## Finding the biaxial strain in the (0001) plane that sets the strain normal to the plane of RbPb2PBr2 (P-6m2)

For RbPb2PBr2 (P-6m2), the biaxial strain in the (0001) plane is changed until the strain normal to the plane is -0.7 %, within 0.1 %. All runs are done with r2SCAN in VASP. Only the values -2, -1, +1 and +2 % can be sampled in the calculations.

The first run, at -1 %, gives 0.7 %.

The value is too high at this point. We moved to +1 %, since a crystal that is stretched in a plane usually gets thinner across it. The new value is -0.7 %. The result is within the tolerance, so the search stops. In total we made two runs.